At which share of P replaced by N does the volume per atom of In4AsP3 (P-43m) come to 20.304 Å³, within 0.400 Å³? This is determined here by calculations with PBEsol, carried out in GPAW. Runs can be performed at 0, 33.3, 66.7 and 100 %, and at no settings in between.

Starting from 0 %, the first result is 26.000 Å³. The opening run sat at one end of the available settings, and the value it produced was too high. The remaining candidates all lie on one side, so 66.7 % comes next. Its result is 20.482 Å³. Since this falls within the tolerance, the search is finished.